# Tuning the uniaxial stress of Co3NiCu2 (Cm) by strain along [010] under uniaxial stress

Task: find the strain along [010] under uniaxial stress at which the uniaxial stress of Co3NiCu2 (Cm) reaches 2.00 GPa, within 0.40 GPa. Calculations with PBE in VASP. Runs are available only at -2, -1, +1 and +2 %.

At +2 %: 3.72 GPa. Value so far is too high. Since more stretching needs more tensile stress, the next setting is +1 %, which gives 1.94 GPa.

That meets the tolerance. No further runs needed. Interpolated setting for exactly 2.00 GPa: about +1.03 %.